Aim of this series: the thickness of a film with (10-10) faces giving AlP (wurtzite) an ionisation energy of 5.740 eV within 0.004 eV, found from runs with PBEsol in PySCF. Runs were possible only at 6.7, 10, 13.4 and 16.7 Å.

The first run, at 10 Å, gave 5.776 eV. Since the value was too high and one run gave no direction, the next run was placed at 6.7 Å. Result: 5.844 eV. The last step went the wrong way, so the next run was at 13.4 Å, on the other side. It gave 5.751 eV. Since the last step had not gone far enough, the next run went further, to 16.7 Å, and gave 5.741 eV. This result was close enough to the target of 5.740 eV, within the tolerance, and the search was finished.